# Finding the share of Zn replaced by Be that gives Mg3Zn3Cd2S8 (Cmm2) a chosen formation energy

The task is to find the share of Zn replaced by Be at which Mg3Zn3Cd2S8 (Cmm2) has a formation energy of -1.0005 eV/atom, within 0.0020 eV/atom. The calculations are carried out with PBEsol in VASP. The runs are restricted to 0, 33.3, 66.7 and 100 %, and no other settings can be used.

We start at 100 %, which gives -1.0287 eV/atom.

At the extreme setting the value is too low. With no setting further out to try, the search has to continue on the opposite side, and 33.3 % is the next candidate. Its result is -1.0014 eV/atom.

That is within the tolerance, so the search finishes after two runs.